At which share of Si replaced by Sn does the mean nearest-neighbour distance of Si3Ge7 (Imm2) reach 2.52 Å, within 0.01 Å? I answer this question with calculations using PBE in CP2K 2026.2. Calculations are available only at the following settings: 0, 33.3, 66.7 and 100 %.

The run at 100 %, with which I began, gives 2.56 Å. I began at one end of the range of settings, and the result there was too high. All remaining candidates lie on the opposite side, so the second run uses 66.7 %. It gives 2.53 Å. With this result inside the tolerance, no further runs are needed. The search took two runs.